Which of 14 films with (11-20) faces that contain germanium has a surface energy of 1.07 J/m², within 0.06 J/m²? Each candidate is calculated in turn. The calculations use PET-OMAD-S in UPET.

The table below shows the mean nearest-neighbour distance for each candidate. These values come from earlier calculations.

| candidate | crystal structure | film | mean nearest-neighbour distance (Å) |
|---|---|---|---|
| ZnGeAsP(11-20) | R3m | 7.8 Å | 2.312 |
| BeGeAs2(11-20) | R3m | 3.8 Å | 2.255 |
| Si3GeSn2C4(11-20) | P3m1 | 5.2 Å | 1.945 |
| GeSiC2(11-20) | R3m | 7.9 Å | 1.698 |
| GeBiTe2(11-20) | R-3m | 6.2 Å | 2.954 |
| Si2GeC(11-20) | R3m | 5.2 Å | 1.997 |
| Cs2GeCS(11-20) | P-6m2 | 7.1 Å | 2.752 |
| GeSnTeSe(11-20) | R3m | 4.2 Å | 2.668 |
| GeSb2Se4(11-20) | R-3m | 7.6 Å | 2.501 |
| GeSnPCl(11-20) | R3m | 3.9 Å | 2.501 |
| Pd2Ir2SiGe(11-20) | P3m1 | 8.2 Å | 2.448 |
| GeSnPb3C3(11-20) | P3m1 | 7.9 Å | 2.257 |
| Si3Ge4C(11-20) | P3m1 | 9.5 Å | 2.217 |
| Si2Ge5C(11-20) | P3m1 | 3.8 Å | 2.159 |

The candidates are films with (11-20) faces that contain germanium. For such films with (11-20) faces that contain germanium, earlier results link a larger mean nearest-neighbour distance with a lower surface energy in most cases. The choice relies on this link.

The search starts with Si3GeSn2C4(11-20). The result is 1.34 J/m². This lies above the target. The search moves to a larger mean nearest-neighbour distance. The candidate is Si2Ge5C(11-20) (2.159 Å), and it gives 0.78 J/m². A linear estimate from the last two results points to a mean nearest-neighbour distance near 2.048 Å. The closest candidate left is Si2GeC(11-20), with 1.997 Å. Its result is 0.89 J/m². The search ends without a match. The results so far and the search rule put the wanted mean nearest-neighbour distance between 1.945 Å and 1.997 Å. No untried candidate falls in that range. The closest result came from Si2GeC(11-20), at 0.89 J/m². The search took three runs.